The aim is to find the thickness of a film with (11-20) faces at which the minimum direct gap of ZnCdO2 (P3m1) reaches 1.938 eV, within 0.020 eV. Calculations with HSE03 in the unnamed plane-wave code are used to answer this. The crystal structures used here had been relaxed beforehand with PBEsol. Only the settings 5.1, 6.8, 8.4 and 10.1 Å were available for the runs.

We start at 10.1 Å, where the calculation yields 1.834 eV. The opening run sat at one end of the available settings, and the value it produced was too low. The remaining candidates all lie on one side, so 6.8 Å comes next. Its result is 2.074 eV. The runs at 6.8 Å and 10.1 Å lie on either side of the target, so 8.4 Å is calculated next. This gives 1.927 eV. The value is close enough to the target, and the search ends after three runs.